Which of the films that contain antimony has the wanted ionisation energy?

Task: among 9 films that contain antimony, find one with an ionisation energy of 5.087 eV, within 0.040 eV. Each candidate is calculated separately with LDA in GPAW. The crystal structures were relaxed beforehand with PBEsol, a different method from the one used for these values. Known from earlier calculations, the band gap of each candidate is given in the following table.

```
candidate         crystal structure                    film  band gap (eV)
Al2B3SbN6(11-20)                  –  9 Å, Sb at the surface           3.00
GaIn2Sb3(11-20)                P3m1                   4.5 Å           1.05
NaSb(001)                    P2_1/c                  11.0 Å           0.77
Ga5Sb4As(010)                    Cm                   8.5 Å           0.64
Al3SbAsP(010)                    Cm                   4.1 Å           1.75
InBSb2(11-20)                  P3m1                   4.0 Å           0.66
Ga2SbP(11-20)                  P3m1                   8.1 Å           1.00
AlGaInSb3(11-20)               P3m1                   8.9 Å           0.69
SrSb2O6(10-11)                P-31m                   3.5 Å           1.79
```

In earlier results for films that contain antimony, crystals with a larger band gap mostly show a higher ionisation energy. That is the rule used here to select candidates.

We start with NaSb(001). Its ionisation energy comes out as 3.687 eV. That is too low, so the next candidate should have a larger band gap: SrSb2O6(10-11), with 1.79 eV. It gives 6.643 eV. Taking a straight line through the last two points, the target falls at a band gap of about 1.25 eV. Nearest among the rest is GaIn2Sb3(11-20) at 1.05 eV, giving 4.869 eV. With the value below the target, Al3SbAsP(010) is chosen for its larger band gap of 1.75 eV. It yields 5.739 eV. Here the search comes to an end without finding a suitable crystal. Based on the results and on the rule used to choose candidates, a band gap between 1.05 eV and 1.75 eV would be needed, but none of the untried candidates has one. For reference, the closest result was for GaIn2Sb3(11-20), at 4.869 eV.